The question was at which share of Hf replaced by Ti the band gap of HfSe2 (P2_1/c) reaches 0.52 eV, within 0.04 eV. It was answered by calculations with r2SCAN in the unnamed code. Calculations are restricted to the settings 0, 25, 50 and 75 %, and no others can be run.

First, a run at 75 % was made, giving 0.17 eV. Since the first run already used an extreme setting and its value came out too low, the search could only continue in one direction. The next run was made at 50 %, which gave 0.32 eV. By a linear estimate through the last two runs, about 17 % would be needed. At 25 %, the nearest setting available, 0.52 eV was obtained. The tolerance is met by this value, so the search was concluded.